## Searching films that contain arsenic for a target work function

The task is to find which of 11 films that contain arsenic has a work function of 4.20 eV, to within 0.05 eV. We work through the candidates one by one. The calculations use PBEsol in GPAW 26.7.0. The following table gives the mean nearest-neighbour distance of every candidate, taken from earlier calculations.

| candidate | crystal structure | film | mean nearest-neighbour distance (Å) |
|---|---|---|---|
| CdSn2As2(11-20) | R-3m | 6.1 Å | 2.693 |
| InAs(110) | rock salt | 16.0 Å | 2.767 |
| Cu2AsCl(11-20) | P3m1 | 8.3 Å | 2.256 |
| Mn2As(100) | P4/nmm | 7.1 Å | 2.420 |
| MnAs(100) | Pnma | 10.8 Å | 2.389 |
| SrMn2As2(11-20) | P-3m1 | 4.0 Å | 2.480 |
| BaNi2As2(001) | C2/m | 7.8 Å | 2.480 |
| BaAgAs(11-20) | P6_3/mmc | 6.8 Å | 2.793 |
| ScVAlAs(100) | Pmn2_1 | 5.6 Å | 2.558 |
| YAs(001) | rock salt | 14.6 Å | 2.839 |
| Co2AsP(010) | Pmn2_1 | 15.6 Å | 2.235 |

The choice was guided by earlier results for films that contain arsenic. In that group, those with a larger mean nearest-neighbour distance mostly have a smaller work function. The first candidate is SrMn2As2(11-20). Its work function comes out as 3.48 eV. That value is too low. We move to a smaller mean nearest-neighbour distance and take Co2AsP(010), whose mean nearest-neighbour distance is 2.235 Å. The result is 4.84 eV. A straight line through the last two results puts the target at a mean nearest-neighbour distance of about 2.350 Å. Of the crystals left, MnAs(100) comes closest, at 2.389 Å. It gives 4.85 eV. For MnAs(100), the result went the wrong way. The rule of thumb does not hold here. The mean nearest-neighbour distance alone does not decide the result. The search goes on. Since the result is too high, we look for a larger mean nearest-neighbour distance. Mn2As(100) has 2.420 Å. Its result is 4.16 eV. The value is close enough to 4.20 eV. This crystal is the answer.